## Target ionisation energy among films that contain tellurium

An ionisation energy of 5.53 eV, within 0.04 eV, is looked for among 11 films that contain tellurium. Candidates are calculated singly with PBEsol in GPAW 26.7.0 with local orbitals. The crystal structures had been relaxed with r2SCAN before these calculations.

The band gap of each candidate, known from earlier calculations, is listed in the table below.

```
candidate          crystal structure    film  band gap (eV)
Ge2BiSbTe5(010)                   Cm   9.1 Å           0.16
YTeCl(11-20)                  P6_3mc   4.2 Å           1.84
HgCdTe2(11-20)                  P3m1   9.2 Å           1.18
RbInTe2(101)                  I4/mcm   5.6 Å           1.91
Zn5Te4Se(010)                     Cm   6.4 Å           1.71
Sc2GeTe4(100)                  I-4m2   5.8 Å           0.83
ZnCd2Te2Se(010)                 Imm2   6.6 Å           1.17
PbTe(010)                  NiAs type  15.5 Å           0.40
GeSn2Te2Se(11-20)               P3m1   8.5 Å           0.79
SnPbTe2(110)                  P4/mmm  12.7 Å           0.75
Ge6TeSe5(010)                     Cm  17.8 Å           0.63
```

For films that contain tellurium, earlier results indicate that the ionisation energy is mostly higher when the band gap is larger. This trend was applied when selecting candidates. A first calculation for YTeCl(11-20) yields 5.60 eV. The result is above the target. HgCdTe2(11-20), whose band gap is smaller (1.18 eV), is calculated next, and 5.21 eV is obtained. Fitting a straight line to the last two results gives a band gap of about 1.72 eV. So Zn5Te4Se(010) is next, at 1.71 eV. Its result is 5.33 eV. Search outcome: no match. According to the guiding rule and the values computed so far, the wanted crystal should have a band gap in the range 1.71 eV to 1.84 eV. No candidate left untested falls within this range. The closest value, 5.60 eV, was given by YTeCl(11-20).